Using rev-vdW-DF2 in CP2K 2026.2, we went through 10 crystals that contain lead one candidate at a time, looking for one with an elastic constant C13 of 63.91 GPa, within 2.00 GPa.

Each candidate's volume per atom is already available from earlier calculations, and we list these values here.

```json
[
  {"candidate": "Ag2PbBiI", "structure": "P3m1", "volume per atom (Å³)": 32.353},
  {"candidate": "Pb2TeSe", "structure": "P4/mmm", "volume per atom (Å³)": 33.330},
  {"candidate": "PtPb", "structure": "NiAs type", "volume per atom (Å³)": 23.548},
  {"candidate": "Sn2Pb2TeSe2S", "structure": "P4/mmm", "volume per atom (Å³)": 30.199},
  {"candidate": "ZnPb3Se3S", "structure": "R3m", "volume per atom (Å³)": 32.606},
  {"candidate": "PdPb", "structure": "NiAs type", "volume per atom (Å³)": 23.327},
  {"candidate": "Ag2PbSbI", "structure": "P3m1", "volume per atom (Å³)": 31.172},
  {"candidate": "PbS", "structure": "rock salt", "volume per atom (Å³)": 27.393},
  {"candidate": "Si3Ge5Pb2", "structure": "I-4m2", "volume per atom (Å³)": 26.220},
  {"candidate": "IrPb", "structure": "NiAs type", "volume per atom (Å³)": 22.230}
]
```

We are guided by earlier results for crystals that contain lead, in which a larger volume per atom mostly came with a lower elastic constant C13.

For Ag2PbSbI, the first candidate, we obtain 25.32 GPa.

Since the value is too low, the next candidate should have a smaller volume per atom. We chose Si3Ge5Pb2, with 26.220 Å³, and found 34.50 GPa.

To bring the result up, we pick a crystal with a smaller volume per atom, namely IrPb (22.230 Å³), and obtain 120.81 GPa.

A straight line through the last two results puts the target at a volume per atom of about 24.860 Å³. Of the candidates left, PtPb comes nearest, with 23.548 Å³, and it gives 64.63 GPa.

This is close enough to 63.91 GPa to satisfy the tolerance, and we take this crystal as the result.